The target is a volume per atom of 10.09 Å³ for LaLuAl2O6 (P4/mmm), within 0.01 Å³, and the setting to find is the pressure. The runs used PET-OMAD-S+D3(BJ) in UPET. We can only run the calculations at 0, 2, 4 and 6 GPa.

The first setting is 6 GPa. The result is 9.91 Å³.

The value so far is too low. Since pressure lowers the volume per atom, the next run was 2 GPa, which gave 10.09 Å³. That is within the tolerance of the target, so the search ends here.